### Pressure required for a given lattice parameter c in HfGeO4 (I4_1/a)

At which pressure does the lattice parameter c of HfGeO4 (I4_1/a) reach 10.4927 Å, within 0.0200 Å? This is determined by calculations with SevenNet-l3i5 in SevenNet 0.13.0. The available settings are limited to 0, 5, 10 and 20 GPa.

The search begins at 0 GPa, which gives 10.5909 Å. Result so far: too high. It is known that pressure usually shortens the lattice parameters. Accordingly, 10 GPa was run next and gave 10.3979 Å. The last two runs, joined by a straight line, put the target near 5.1 GPa. At 5 GPa, the nearest available setting, 10.4869 Å is obtained. This falls within the tolerance, so no further settings were tried.